Among 15 crystals that contain zirconium, we look for one whose mean nearest-neighbour distance is 1.791 Å, give or take 0.030 Å, using PBEsol in SIESTA to calculate one candidate after another. The mean atomic masses of all candidates are known from the start:

| candidate | mean atomic mass (u) |
|---|---|
| ZrHfO4 (Cmmm) | 56 |
| Zr2HfCN2 (Immm) | 67 |
| Zr2SiGeO8 (P3m1) | 34 |
| KScZr2O6 (Amm2) | 36 |
| BaSrZr2O6 (P4/mmm) | 50 |
| ZrNb2WN4 (P3m1) | 65 |
| ZrTe (zinc blende) | 109 |
| ZrHfW2O8 (C222) | 64 |
| Zr3C2 (P6_3/mmc) | 60 |
| Zr2HfSiO8 (Pmmm) | 43 |
| ZrTiCN (P4/mmm) | 41 |
| ZrNbNi2 (Pm) | 75 |
| ZrTiSi2 (Cmmm) | 49 |
| Zr3TiO8 (C222) | 37 |
| ZrHfSiO6 (P2) | 44 |

A pattern from earlier results for crystals that contain zirconium helps here: those whose mean atomic mass is higher mostly have a mean nearest-neighbour distance that is larger.

The search starts with ZrHfO4, whose mean nearest-neighbour distance turns out to be 2.082 Å.

The value is above the target, so the next choice is Zr3TiO8, with a lower mean atomic mass of 37 u, and it gives 2.009 Å.

That is too high, so the next candidate should have a lower mean atomic mass: Zr2SiGeO8, at 34 u. It gives 1.773 Å.

This is the crystal the search was looking for, found after three runs.